## Screening crystals of three elements for a wanted maximum zone-centre phonon frequency without LO shift

Question: which of 14 crystals of three elements has a maximum zone-centre phonon frequency without LO shift of 599 cm⁻¹, within 20 cm⁻¹? The maximum zone-centre phonon frequency without LO shift is calculated for one candidate at a time, with MACE-MPA-0+D3(BJ) in MACE. For each candidate the table gives the mean atomic mass, which is known beforehand.

| candidate | structure | mean atomic mass (u) |
|---|---|---|
| NaTaS3 | R3c | 60.0 |
| BaSr4O5 | Immm | 56.8 |
| Ca2PtO4 | Pbam | 48.5 |
| ZrSnS4 | Imma | 56.4 |
| MgSn3O4 | P4mm | 55.6 |
| In8Se7S | P3m1 | 94.0 |
| LuGa3O6 | R3 | 48.0 |
| NaTaSe3 | R3c | 88.2 |
| Mg3Zn2O5 | R-3m | 28.4 |
| Hf5SiN8 | R-3m | 73.8 |
| AlInO3 | C2/m | 38.0 |
| Na5Br2Cl3 | C2/m | 38.1 |
| Bi2TeS2 | I4_1md | 121.9 |
| ZrSiO4 | I-4m2 | 30.6 |

Guide for the choice: in earlier results for crystals of three elements, a higher mean atomic mass mostly comes with a lower maximum zone-centre phonon frequency without LO shift.

Run 1 is In8Se7S. Result: 261 cm⁻¹.

The result is below target. Next comes Ca2PtO4, whose mean atomic mass is lower at 48.5 u, and it gives 538 cm⁻¹.

Linear estimate: target at a mean atomic mass near 38.5 u. Of the remaining candidates, Na5Br2Cl3 at 38.1 u comes closest. Result: 187 cm⁻¹.

For Na5Br2Cl3 the value went the wrong way. The mean atomic mass alone does not decide the outcome. To bring the value up, Mg3Zn2O5 is chosen (mean atomic mass 28.4 u, lower). Result: 583 cm⁻¹.

It meets the target of 599 cm⁻¹. This is the crystal sought.